The question was at which biaxial strain in the (10-10) plane the volume per atom of AuPd (R-3m) reached 15.620 Å³, within 0.009 Å³. We answered it with PBEsol calculations in Quantum ESPRESSO. Runs were possible only at -1.5, -1, -0.5 and 0 %.

A first run at 0 % came out at 15.748 Å³. We had a value that was too high. The physics was clear: stretching a crystal usually gives it more volume. So −1 % came next. Its result was 15.619 Å³. The target was 15.620 Å³, and this result fell within the tolerance. The search ended. An interpolation between the runs placed exactly 15.620 Å³ at about −0.992 %.